**Adjusting pressure to set the volume per atom of Li2CuCl3 (P-3m1)**

Target: a volume per atom of 13.865 Å³ (tolerance 0.100 Å³) for Li2CuCl3 (P-3m1), adjusted through the pressure. Method: PBEsol, Quantum ESPRESSO. The computed settings are restricted to 0, 3, 6 and 9 GPa.

At 3 GPa, the first calculation yields 15.098 Å³.

Because pressure lowers the volume per atom and the present value is too high, setting 9 GPa was taken next. It gave 13.882 Å³. This value lies within the tolerance of the target, and the search stops here.